Search among 10 crystals of space group I-4m2 that contain selenium for a minimum direct gap of 0.17 eV within 0.03 eV, calculating one candidate at a time with PBEsol in the unnamed code. Formation energy for each candidate, from earlier calculations:

| candidate | formation energy (eV/atom) |
|---|---|
| Cd5TeSe4 | -0.5217 |
| Cd5TeSe2S2 | -0.5456 |
| Zn5TeSe4 | -0.6024 |
| Mg2Zn3SeS4 | -1.0059 |
| Al2CuAsSe2 | -0.5337 |
| Zn3Te2Se | -0.4715 |
| Cd5Te3Se2 | -0.4444 |
| Al2CuPSe2 | -0.5851 |
| Ga2CuPSe2 | -0.4305 |
| Zn3Cd2SeS4 | -0.7143 |

For crystals of space group I-4m2 that contain selenium, earlier results link a higher formation energy mostly to a smaller minimum direct gap, which guides the next choice.

First candidate: Zn5TeSe4, minimum direct gap 0.99 eV.

The result is too high, so Ga2CuPSe2 follows, its formation energy higher at -0.4305 eV/atom. Result 0.16 eV.

This is the crystal sought, found after two runs.